Task: find the pressure at which the density of CuScO2 (R-3m) reaches 4.81 g/cm³, within 0.01 g/cm³. Calculations with PBEsol in Quantum ESPRESSO answer this. Permitted settings for the runs are 0, 2.5, 5 and 7.5 GPa. Intermediate values are not available.

A first calculation at 0 GPa yields 4.65 g/cm³. Pressure raises the density. As the value is too low, 5 GPa is the next setting to try. It gives 4.81 g/cm³. That meets the target within the tolerance. The search stops here after two runs.